At which biaxial strain in the (001) plane does the minimum direct gap of HfO2 (P4_2/nmc) reach 6.485 eV, within 0.006 eV? I answer this with HSE06@PBE calculations in GPAW. All calculations start from structures relaxed with PBE. The settings I can compute are limited to -1, 0, +1 and +2 %.

Starting at +2 %, I get 6.242 eV. My first run used the setting at one end of the range, and its result came out too low. That leaves only settings on one side, so I ran +1 % next, which gives 6.418 eV. That moved toward the target without reaching it. The next run is further on, at -1 %, and gives 6.496 eV. Runs at -1 % and +1 % enclose the target, so I go to 0 %. It gives 6.481 eV. That meets the target: at 0 %, the value is 6.481 eV, after four runs.